I searched 12 crystals that contain silicon for a density of 5.02 g/cm³ within 0.20 g/cm³. The density of each candidate was computed individually with rev-vdW-DF2 in VASP. The candidates and their known mean atomic masses are as follows.

<table>
<tr><th>candidate</th><th>mean atomic mass (u)</th></tr>
<tr><td>Ti2VWSi8 (C222)</td><td>46</td></tr>
<tr><td>SiGeN2 (P-6m2)</td><td>32</td></tr>
<tr><td>VGaSi2 (R3m)</td><td>44</td></tr>
<tr><td>MgSi2 (rutile)</td><td>27</td></tr>
<tr><td>SiC (P6_3/mmc)</td><td>20</td></tr>
<tr><td>PtSi4SnC4 (R3m)</td><td>47</td></tr>
<tr><td>TiSi3C4 (P3m1)</td><td>23</td></tr>
<tr><td>SiS2 (P4_2/nmc)</td><td>31</td></tr>
<tr><td>SiPb2C (Pmm2)</td><td>114</td></tr>
<tr><td>ZrTaCo4Si4 (Cmmm)</td><td>62</td></tr>
<tr><td>Si3Ge3Sn2 (P3m1)</td><td>67</td></tr>
<tr><td>SiAsI (P3m1)</td><td>77</td></tr>
</table>

The choice was guided by earlier results for crystals that contain silicon, in which a higher mean atomic mass mostly came with a higher density.

I began with PtSi4SnC4, which gave 6.36 g/cm³. To bring the value down, I chose SiS2, whose mean atomic mass is lower at 31 u. Its result was 2.46 g/cm³. A straight line through the last two results put the target at a mean atomic mass of about 42 u. Of the remaining candidates, VGaSi2 came nearest (44 u) and gave 4.94 g/cm³. This crystal is the one that was sought, and the search ended after three runs.